The question addressed was at which pressure the volume per atom of Cu6Pt (R-3m) attains 12.015 Å³, within 0.030 Å³. It was answered by PBEsol calculations performed with VASP. No runs can be carried out except at 0, 2.5, 5 and 10 GPa.

A first calculation was made at 2.5 GPa, yielding 11.945 Å³. So far the result is too low. It is known that pressure lowers the volume per atom. Accordingly, 0 GPa is chosen as the next setting, and 12.106 Å³ is obtained. No setting is found that meets the tolerance. The results for the neighbouring settings 0 GPa and 2.5 GPa enclose the target of 12.015 Å³ without reaching it closely enough. The best result, 11.945 Å³, is recorded for 2.5 GPa. Linear interpolation gives about 1.4 GPa as the point where the target would be met.